The task is to find the biaxial strain in the (0001) plane at which CrMoN2 (P6_3/mmc) has a density of 7.996 g/cm³, within 0.020 g/cm³. I use PBE in SIESTA for the calculations. Keep in mind that the calculations cover just 0, +1.2, +2.4 and +3.6 %. Values in between were not computed.

The first calculation is at +2.4 %. It gives 7.734 g/cm³.

With the value too low, I look at what we know: stretching a crystal usually lowers its density. This points me to 0 %, and that run gives 8.005 g/cm³.

That is within the tolerance, which ends the search.

Between the runs, an interpolation puts the exact value of 7.996 g/cm³ at about +0.08 %.